The task is to find, among 12 crystals that contain oxygen, a crystal with a density of 7.39 g/cm³ within 0.20 g/cm³. We calculate one candidate after another with PBE, using VASP.

The table below lists the known mean atomic mass of each candidate.

```
candidate	structure	mean atomic mass (u)
Sr2MgBiO6	Fm-3m	50
V3MnAg2O8	R3m	39
NbBiO4	P2/c	61
Ba2ZnSO6	Fm-3m	47
Na2CuGe2O6	P2_1/c	32
CrAg6SiO8	R3	53
LuInCu2O4	P-3m1	60
KLaHf2O6	Amm2	63
CsGaSO	Pmm2	63
CdCuO2	R3m	52
ZrZnO3	R3c	41
Li4TiO4	Cmcm	16
```

Among crystals that contain oxygen, a higher mean atomic mass mostly goes with a higher density, according to earlier results. This guides which candidate I pick next. We begin the search with V3MnAg2O8. Its density comes out as 5.51 g/cm³. This is below the target, so we pick a crystal with a higher mean atomic mass next: LuInCu2O4, with a mean atomic mass of 60 u. It gives 6.90 g/cm³. The value falls short of the target. We therefore try KLaHf2O6, which has a higher mean atomic mass of 63 u, and obtain 7.43 g/cm³. The result falls within the tolerance, so this is the crystal the search is after.